Goal: a band gap of 1.246 eV, within 0.100 eV. Candidates: 15 crystals that contain cadmium. Method: LAK in VASP 6.6.1, one candidate per run. The crystal structures were relaxed beforehand with PBE. The table below gives the mean atomic mass of all candidates. These values are known beforehand.

| candidate | structure | mean atomic mass (u) |
|---|---|---|
| MgCd4TeS4 | I-4m2 | 73.0 |
| Cd3BrCl3F2 | Fmm2 | 62.4 |
| Mg2Zn3Cd2Te7 | R3m | 97.3 |
| Cd2SeS | R-3m | 84.0 |
| ZrTi2Cd2Sn2 | Fmmm | 92.7 |
| MgCdS2 | P3m1 | 50.2 |
| Cd3BiAs | Cmme | 124.2 |
| Cd2AgAu | Heusler | 132.4 |
| CdPb3Se4 | R-3m | 131.2 |
| TaCd2BiO6 | R-3 | 71.1 |
| CdAs | NiAs type | 93.7 |
| Ca2CdGeO5 | Pmm2 | 38.4 |
| Cd5HgTe6 | C2/m | 127.4 |
| CdSnO3 | Pnma | 55.8 |
| MgCdTe2 | R3m | 98.0 |

In crystals that contain cadmium, mean atomic mass and band gap mostly move in opposite directions: a higher mean atomic mass goes with a smaller band gap. Earlier results show this, and we use it here.

We start with CdAs. The result is 0.000 eV. This is too low. So the next crystal should have a lower mean atomic mass. We take Cd3BrCl3F2, with mean atomic mass 62.4 u. It gives 3.196 eV. A straight line through the last two results reaches the target at a mean atomic mass near 81.5 u. The closest candidate still left is Cd2SeS (84.0 u), which gives 0.558 eV. A straight line through the last two results puts the target at a mean atomic mass of about 78.4 u. Of the remaining candidates, MgCd4TeS4 comes nearest (73.0 u). It gives 1.237 eV. Done. MgCd4TeS4 has 1.237 eV, close enough to 1.246 eV. In total: four runs.